Which of the crystals that contain indium meets a set shear modulus

The aim was to find which of 13 crystals that contain indium had a shear modulus of 43.6 GPa, within 3.0 GPa. The shear modulus was calculated for one candidate at a time with PBE in Quantum ESPRESSO. For reference, the candidates' volumes per atom from earlier calculations were as follows.

<table>
<tr><th>candidate</th><th>structure</th><th>volume per atom (Å³)</th></tr>
<tr><td>Ga2InN3</td><td>P6_3mc</td><td>13.12</td></tr>
<tr><td>YScInN3</td><td>I4mm</td><td>13.20</td></tr>
<tr><td>Sc2AlInN4</td><td>Cmmm</td><td>11.16</td></tr>
<tr><td>ScInO3</td><td>R3c</td><td>12.57</td></tr>
<tr><td>In2CdO4</td><td>spinel</td><td>14.38</td></tr>
<tr><td>GaIn2As3</td><td>P3m1</td><td>27.66</td></tr>
<tr><td>YAlInN3</td><td>P3m1</td><td>12.11</td></tr>
<tr><td>In2Au</td><td>antifluorite</td><td>24.90</td></tr>
<tr><td>InAs</td><td>wurtzite</td><td>29.41</td></tr>
<tr><td>ScInN2</td><td>Pmmn</td><td>12.23</td></tr>
<tr><td>AlIn2As2P</td><td>I-4m2</td><td>26.36</td></tr>
<tr><td>ScInN2</td><td>C2/m</td><td>12.25</td></tr>
<tr><td>LiInO2</td><td>P-6m2</td><td>12.72</td></tr>
</table>

Among crystals that contain indium, a larger volume per atom had mostly gone with a lower shear modulus in earlier results. The search used this as a guide, within crystals that contain indium only.

The search began with In2Au, which gave 18.2 GPa. Since the value fell short of the target, In2CdO4 was chosen for its smaller volume per atom of 14.38 Å³. Its result was 44.3 GPa. The result for In2CdO4, 44.3 GPa, met the target of 43.6 GPa. The search ended after two runs.